The candidates are 10 crystals that contain scandium. The goal is a band gap of 0.27 eV, within 0.06 eV. Each candidate is calculated separately with PBEsol+SOC in GPAW 26.7.0. The crystal structures were relaxed beforehand with PBEsol. The following table lists the mean atomic mass of the candidates, which is already known.

```
candidate              mean atomic mass (u)
YSc (WC type)                          66.9
ScTaIn2As2 (F222)                     100.9
ScBN2 (P3m1)                           20.9
ScGe (Cmcm)                            58.8
Sc2AlInN4 (I-4m2)                      36.0
MgScSe2I (I-4m2)                       70.8
Ca2Mg2ScHfGe4 (Amm2)                   64.3
YSc2InN4 (I4/mmm)                      43.7
Sc2AlInN4 (I4/mmm)                     36.0
ScNiSb (half-Heusler)                  75.1
```

Among crystals that contain scandium, a higher mean atomic mass mostly goes with a smaller band gap. The search uses this to choose the next candidate.

The search starts with Sc2AlInN4 (I4/mmm). The result is 0.70 eV.

The target is lower than this result. The next choice is YSc2InN4, whose mean atomic mass is higher, at 43.7 u. It gives 0.60 eV.

The linear estimate through the last two points is a mean atomic mass of about 69.1 u. No remaining candidate matches it exactly. MgScSe2I is nearest, at 70.8 u, and gives 1.62 eV.

The result for MgScSe2I does not follow the rule of thumb. It lies further from the target. Other factors besides the mean atomic mass matter. Since the value is too high, the next crystal needs a higher mean atomic mass. ScTaIn2As2 has a mean atomic mass of 100.9 u. Its calculated value is 0.00 eV.

This result is too low. The next candidate therefore has a lower mean atomic mass. It is ScNiSb, with a mean atomic mass of 75.1 u. Its result is 0.25 eV.

The target of 0.27 eV is met by this crystal. The search stops after five runs.